### A search among films with (001) faces that contain cobalt for a given maximum atomic spin moment

The aim is to identify, among 10 films with (001) faces that contain cobalt, one with a maximum atomic spin moment of 1.463 μB within 0.050 μB. The candidates are calculated one after the other with r2SCAN in the unnamed plane-wave code. The structures used here had previously been relaxed with PBEsol. The density of states near the Fermi level of each candidate is known from earlier calculations and is listed in the table below.

\begin{tabular}{lrrr}
\hline
candidate & crystal structure & film & DOS within 0.2 eV of the Fermi level (states/eV per atom) \\
\hline
AlCo2Cu(001) & C2/c & 4.1 Å & 0.583 \\
FeCo4Ru(001) & – & 8 Å, Ru at the surface & 0.866 \\
MnCo3Ru2(001) & – & 12 Å, Mn at the surface & 1.032 \\
AlCo(001) & C2/m & 7.8 Å & 0.488 \\
AlInCo4Cu2(001) & – & 8 Å, In at the surface & 0.620 \\
CoCu3(001) & C2/c & 7.0 Å & 0.463 \\
Mn4Fe9Co2(001) & – & 13 Å, Co at the surface & 0.826 \\
Al2Co3Ag(001) & – & 12 Å, Ag at the surface & 0.702 \\
Co2Cu(001) & P2/m & 18.2 Å & 0.656 \\
CoRh(001) & C2/m & 3.9 Å & 0.961 \\
\hline
\end{tabular}

In earlier results for films with (001) faces that contain cobalt, the maximum atomic spin moment mostly rises with the density of states near the Fermi level, a higher density of states near the Fermi level going with a larger maximum atomic spin moment. This trend guides the selection.

1. A value of 3.623 μB results for MnCo3Ru2(001), the first candidate.
2. A crystal with a lower density of states near the Fermi level is needed because the last value is too high. The choice falls on AlCo(001) (density of states near the Fermi level 0.488 states/eV per atom), which gives 1.459 μB.

This crystal is therefore the one that was sought, and the search ends.